The aim here is to find the share of S replaced by Se that gives NaInS2 (R-3m) a lattice parameter c of 7.2381 Å, within 0.0200 Å. I ran the calculations with PBEsol in VASP. The settings are limited to 0, 25, 75 and 100 %, so any run has to use one of them.

The first run, at 25 %, gave 7.0710 Å. The result lies below the target, but one run says nothing about the direction, so I added a run at 0 %. That gave 6.9832 Å. A linear estimate from the last two runs points to about 73 %. I used 75 %, the closest available setting, and it gave 7.2435 Å. So 75 % is the setting I was looking for: it gives 7.2435 Å. The search ended after three runs.